Screening crystals that contain silver for a chosen Fermi velocity

Which of 14 crystals that contain silver has a Fermi velocity of 8.26 ×10⁵ m/s, within 0.30 ×10⁵ m/s? To answer this, we calculate the Fermi velocity of one candidate after another with PBEsol in Quantum ESPRESSO. The mean nearest-neighbour distance of each candidate is known from earlier calculations and is listed in the following table.

```
candidate,mean nearest-neighbour distance (Å)
InCuAgIr (Pmmm),2.73
AlCuAgPt (Pmmm),2.64
AgAuO2 (P-3m1),2.29
TiCuAgW (P4mm),2.68
ZnAgN (half-Heusler),2.34
NiAgAsCl (R3m),2.39
Al3Ag (R-3m),2.80
InCd2Ag (F-43m),2.99
ZrZnAg2 (Heusler),2.82
TaCoAgRu (Pmmm),2.64
AlCu2Ag (P-3m1),2.58
YAg2Sn (Heusler),2.98
CdAgSb (half-Heusler),2.83
AgRu (R-3m),2.71
```

Among crystals that contain silver, a larger mean nearest-neighbour distance has mostly gone together with a higher Fermi velocity in earlier results. We use this tendency to choose among the candidates. For ZrZnAg2, the first candidate, the Fermi velocity is found to be 5.77 ×10⁵ m/s. Since the value is too low, the next candidate should have a larger mean nearest-neighbour distance. We choose YAg2Sn (2.98 Å), which gives 8.31 ×10⁵ m/s. For YAg2Sn we obtain 8.31 ×10⁵ m/s, which satisfies the condition. This concludes the search after two runs.